### Crystals that contain tellurium: a search by Fermi velocity

Using PBE in CP2K, I calculate the Fermi velocity of 9 crystals that contain tellurium one by one until one comes to 2.187 ×10⁵ m/s, within 0.100 ×10⁵ m/s. For each candidate, the mean nearest-neighbour distance is known from earlier work, and I collect the values in the following table.

\begin{tabular}{lr}
\hline
candidate & mean nearest-neighbour distance (Å) \\
\hline
LiSnTeSe (R3m) & 2.87 \\
NbTeF2 (P4/mmm) & 2.23 \\
YCuTeO (P3m1) & 2.25 \\
ZnCoTeO (R3m) & 2.10 \\
Mn2TeS (R-3m) & 2.67 \\
RhTe2 (CdI2 type) & 2.70 \\
YNbTe2 (P-3m1) & 2.92 \\
LuTe (rock salt) & 3.03 \\
Hg2TeSe (Amm2) & 2.82 \\
\hline
\end{tabular}

Among crystals that contain tellurium, earlier results show that a larger mean nearest-neighbour distance mostly comes with a higher Fermi velocity. So I use the mean nearest-neighbour distance to decide which candidate to try.

1. I begin the search with NbTeF2 and obtain 4.440 ×10⁵ m/s.
2. Too high. The next candidate should have a smaller mean nearest-neighbour distance, so I pick ZnCoTeO (2.10 Å), which gives 2.125 ×10⁵ m/s.

It matches the target of 2.187 ×10⁵ m/s within the tolerance, so this is the crystal I was looking for.